We want to find the biaxial strain in the (001) plane at which Si2GeSn (P-4m2) has a density of 4.096 g/cm³, give or take 0.008 g/cm³. The runs use PBE in VASP 6.6.1. Keep in mind that calculations can be run only at -1.5, -0.75, 0, +0.75 and +1.5 %, so the answer has to be one of these settings.

At 0 %, the first calculation gives 4.137 g/cm³. The result so far is too high, and stretching a crystal usually lowers its density. On that basis the search continues with +1.5 %, which returns 4.063 g/cm³. A linear estimate from the last two runs puts the target near +0.83 %. We run at +0.75 %, the closest setting available, and get 4.099 g/cm³. With this result inside the tolerance, the search is complete. It took three runs in total.